Which of 14 crystals of space group R-3m has a mean nearest-neighbour distance of 2.33 Å, within 0.03 Å? We calculate the mean nearest-neighbour distance one candidate at a time with LDA in VASP.

The table lists the mean atomic mass of each candidate, which is already known.

| candidate | mean atomic mass (u) |
|---|---|
| NbAlN2 | 36.98 |
| CdCN2 | 38.11 |
| Y5P2N3 | 54.85 |
| LaHfN2 | 86.35 |
| Ba2HN | 72.42 |
| SrAu4P2 | 133.92 |
| GeP | 51.80 |
| SiB4 | 14.27 |
| ZrNb4N5 | 53.29 |
| Sc2AsO | 45.21 |
| CoPtO2 | 71.50 |
| KScO2 | 29.01 |
| RbCd4P3 | 78.50 |
| Zr2Mo3N5 | 54.03 |

Earlier results for crystals of space group R-3m show that those with a higher mean atomic mass mostly have a larger mean nearest-neighbour distance. We use this to guide the choice.

We begin with CoPtO2 and obtain a mean nearest-neighbour distance of 1.90 Å.

We need a higher result, so we take SrAu4P2, with a higher mean atomic mass of 133.92 u. The calculation gives 2.62 Å.

This is too high, so we move to a crystal with a lower mean atomic mass: LaHfN2, with 86.35 u. It gives 2.32 Å.

This crystal meets the target of 2.33 Å, so the search ends after three runs.